### Finding a crystal with a set effective hole mass among crystals of three elements

Which of 9 crystals of three elements has an effective hole mass of 0.99 mₑ, within 0.03 mₑ? We calculate the effective hole mass one candidate at a time with r2SCAN+D4 in VASP. All structures used here come from a prior relaxation with PBE. Earlier calculations give the following values of minimum direct gap for the candidates:

```
candidate  structure  minimum direct gap (eV)
Sr3Se2S        P-6m2                     3.04
Cd2SeS           R3m                     1.06
MgZn6O7         Imm2                     1.33
Li3AsO4       Pmn2_1                     4.90
GaInP2           R3m                     1.02
Al3GaP4        P-43m                     1.99
GaInP2            Cm                     1.15
Mg3Se2S        P-6m2                     2.58
AlB3N4          P3m1                     5.50
```

We choose candidates with one rule in mind: in earlier results for crystals of three elements, those with a larger minimum direct gap mostly had a larger effective hole mass.

First up is Li3AsO4, which gives 3.04 mₑ. That result is too high, so a crystal with a smaller minimum direct gap comes next: GaInP2 (R3m), whose minimum direct gap is 1.02 eV. It gives 0.20 mₑ. The linear estimate from the last two results points to a minimum direct gap near 2.10 eV. The nearest remaining crystal is Al3GaP4 (1.99 eV), which gives 0.33 mₑ. Because the result is too low, Sr3Se2S is calculated next. Its minimum direct gap of 3.04 eV is larger, and it yields 0.93 mₑ. The search comes up empty this time. Every result so far, together with the rule we followed, points to a minimum direct gap between 3.04 eV and 4.90 eV for the wanted crystal. Yet no untried candidate has a value in that window. Sr3Se2S came closest, with 0.93 mₑ.